## Looking among crystals that contain sulfur for a set band gap

One at a time, 12 crystals that contain sulfur are calculated with HSE06@PBE in GPAW until one has a band gap of 3.40 eV, within 0.07 eV. The structures used here were relaxed in advance at the PBEsol level. Each candidate's mean atomic mass is known beforehand. The values are as follows.

```
candidate      structure  mean atomic mass (u)
Zn6Te3Se2S            Pm                 80.42
Na2In2Se3S            Cm                 68.07
AlGaS3               R-3                 38.58
Al2In2S5O             C2                 45.99
NbAg3S4            P-43m                 68.09
Cs2HgS2O6           R-3m                 56.96
Mg5HgTe2Se3S          Cm                 70.52
Pb6Te2Se3S            Pm                147.28
Zn6Te4SeS             C2                 84.48
Zn5Cd3S8            P3m1                 57.54
SrMgSO               R3m                 40.00
SiSeS         I2_12_12_1                 46.37
```

Among crystals that contain sulfur, a higher mean atomic mass has mostly gone with a smaller band gap in earlier results. The search uses this as a guide, within crystals that contain sulfur. The search starts with Mg5HgTe2Se3S, whose band gap comes out at 2.24 eV. Below the target, so the search moves to a lower mean atomic mass. SrMgSO, with 40.00 u, gives 3.42 eV. That result meets the target of 3.40 eV, and the search stops after two runs.